Screening crystals of two elements by band gap

Among 13 crystals of two elements, the one with a band gap of 0.43 eV, within 0.10 eV, is sought. The band gap is calculated for one candidate at a time, with TPSS in VASP. Relaxation of the structures was done beforehand, with rev-vdW-DF2. Known values of mean atomic mass are given for all candidates in the following table.

| candidate | structure | mean atomic mass (u) |
|---|---|---|
| Sb2Se3 | Pnma | 96 |
| ReTe2 | P6_3/mmc | 147 |
| PbF2 | Pnma | 82 |
| SnF2 | P2_12_12_1 | 52 |
| PdSe2 | Pa-3 | 88 |
| PbS | rock salt | 120 |
| PdSe2 | CdI2 type | 88 |
| BN | P6_3/mmc | 12 |
| PdSe2 | Pbca | 88 |
| CdF2 | Pnnm | 50 |
| MoS2 | P6_3/mmc | 53 |
| NiO | rock salt | 37 |
| ReTe2 | Pa-3 | 147 |

Among crystals of two elements, a higher mean atomic mass has mostly been found together with a smaller band gap. The choice of candidates is guided by this.

The search begins with ReTe2 (P6_3/mmc). It gives 0.00 eV. This is too low. So a crystal with a lower mean atomic mass is taken next: PbS, with 120 u. It gives 0.45 eV. The crystal sought has therefore been found.